# Finding the biaxial strain in the (001) plane that gives Ti2SiGe (Pmmm) a chosen in-plane stress

Using UPET with PET-MAD-S 1.6, we search for the biaxial strain in the (001) plane at which the in-plane stress of Ti2SiGe (Pmmm) equals -8.971 GPa within 0.700 GPa. The runs are restricted to -3, -1.5, +1.5 and +3 %, and no other settings can be used.

At +1.5 %, the first calculation gives 3.174 GPa. The current value is too high, and more stretching needs more tensile stress. This points towards -1.5 %, where the result is -4.018 GPa.

A linear estimate from the last two runs puts the target at about -3.6 %. The nearest setting we can use is -3 %, giving -9.199 GPa. That is within the tolerance, so the search finishes after three runs.